Protocol: the pressure needed for a target mean nearest-neighbour distance of CoCuAgSn (F-43m)

I want to find the pressure at which CoCuAgSn (F-43m) has a mean nearest-neighbour distance of 2.6555 Å, within 0.0030 Å. For this, I run PBEsol calculations in VASP 6.6.1. My calculations are restricted to the settings 0, 2.5, 5, 7.5 and 10 GPa, so I cannot evaluate any value in between.

Run 1 is at 5 GPa. It gives 2.6410 Å. The result so far is too low. Since pressure usually brings the atoms closer together, I move to 0 GPa, which gives 2.6718 Å. A straight line through the last two runs reaches the target at about 2.6 GPa. The nearest available setting is 2.5 GPa, which gives 2.6563 Å. The result lies within the tolerance. I end the search after three runs.